We seek, among 12 crystals of space group R3 that contain oxygen, one whose elastic constant C11 is 325.9 GPa within 7.0 GPa, calculating the elastic constant C11 of one candidate at a time with LDA in the unnamed plane-wave code.

For each candidate, the mean nearest-neighbour distance is already available from earlier calculations:

| candidate | mean nearest-neighbour distance (Å) |
|---|---|
| NaTaNbCuO6 | 1.965 |
| YSc2AlO6 | 1.979 |
| KNaTaNbO6 | 2.058 |
| YAl3O6 | 1.888 |
| YScAl2O6 | 1.950 |
| ScGaIn2O6 | 2.010 |
| ScAlGaInO6 | 1.945 |
| AlGa2InO6 | 1.912 |
| NaLiTaNbO6 | 1.958 |
| Na2Li2TaNb3O12 | 1.951 |
| Na2Li2Ta3NbO12 | 1.963 |
| ScAlGa2O6 | 1.906 |

Trend for crystals of space group R3 that contain oxygen from earlier results: larger mean nearest-neighbour distance, mostly lower elastic constant C11. The candidates are chosen accordingly.

Starting with YAl3O6, the elastic constant C11 comes out as 405.4 GPa. Too high. Next candidate, larger in mean nearest-neighbour distance: ScAlGaInO6 (1.945 Å), with 368.8 GPa. Estimate (straight line, last two results): mean nearest-neighbour distance of 2.012 Å. Remaining candidate closest to it: ScGaIn2O6, 2.010 Å. Result: 329.2 GPa. This meets the target of 325.9 GPa, so the search ends with this crystal.